Share of Li replaced by Na as a control on the mean nearest-neighbour distance of Li2O (antifluorite)

This search targets a mean nearest-neighbour distance of 1.9985 Å, within 0.0100 Å, for Li2O (antifluorite). The variable is the share of Li replaced by Na, and PBE calculations in VASP supply each value. Only the settings 0, 12.5, 62.5, 87.5 and 100 % enter the calculations, so the answer must come from among them.

The first run, at 87.5 %, gives 2.3552 Å. This is too high, and a single run does not show which way to go, so a second run follows at 12.5 %. It gives 2.0392 Å. A linear estimate places the target at about 3 %. Taking the nearest available setting, 0 %, we obtain 2.0031 Å. This meets the target of 1.9985 Å within the tolerance, so no further runs are needed.